This section locates the biaxial strain in the (001) plane at which the calculated mean nearest-neighbour distance of RuSO (Pmn2_1) equals 1.8769 Å, within 0.0020 Å. All runs use PBEsol in VASP 6.6.1. Calculations are available only at -1.6, -0.8, 0, +0.8 and +1.6 %.

At 0 %, the initial calculation yields 1.8690 Å. +1.6 % is chosen next because the value is too low and stretching a crystal usually moves its atoms apart. This run gives 1.8842 Å. A linear estimate from the last two points places the target near +0.83 %. We run the closest setting, +0.8 %, and obtain 1.8765 Å. This lies within the tolerance, and the search ends after three runs.

All runs described above are listed below in the order performed.

| strain (%) | mean nearest-neighbour distance (Å) |
|---|---|
| 0 | 1.8690 |
| 1.6 | 1.8842 |
| 0.8 | 1.8765 |